## A target maximum zone-centre phonon frequency without LO shift among crystals that contain yttrium

The target is a maximum zone-centre phonon frequency without LO shift of 725 cm⁻¹ with a tolerance of 20 cm⁻¹, among 8 crystals that contain yttrium. Calculations use SCAN in VASP, one candidate at a time.

The table lists the volume per atom of each candidate, taken from earlier calculations.

| candidate | structure | volume per atom (Å³) |
|---|---|---|
| YPdBi | half-Heusler | 24.6 |
| YAlO3 | R32 | 11.3 |
| LuYO3 | P3m1 | 13.0 |
| YAlO3 | P3m1 | 12.0 |
| YScN2 | P4/mmm | 13.1 |
| YN | rock salt | 14.6 |
| YAlN2 | P4/mmm | 12.1 |
| YRuBi | half-Heusler | 24.0 |

Earlier results for crystals that contain yttrium show that those with a larger volume per atom mostly have a lower maximum zone-centre phonon frequency without LO shift. This guides the choice.

The first calculation, for YN, gives a maximum zone-centre phonon frequency without LO shift of 178 cm⁻¹. This is too low, so the next candidate has a smaller volume per atom: YAlO3 (R32), at 11.3 Å³. It gives 721 cm⁻¹. This is the crystal the search was looking for. It took two runs.